Mean nearest-neighbour distance of Ca2SiO4 (Pnma) as a function of biaxial strain in the (001) plane

Calculations with r2SCAN in VASP are used to find the biaxial strain in the (001) plane that brings the mean nearest-neighbour distance of Ca2SiO4 (Pnma) to 1.812 Å within 0.001 Å. Only the following settings can be evaluated: -4.5, -3, -1.5 and 0 %.

At -1.5 %, the initial run gives 1.825 Å. The value so far is too high. Since stretching a crystal usually moves its atoms apart, the next run uses -3 %, which gives 1.818 Å. A linear estimate from the last two runs places the target near -4.3 %. The run is therefore made at -4.5 %, the closest available setting, and gives 1.812 Å. The result is close enough to the target, and the search stops after three runs.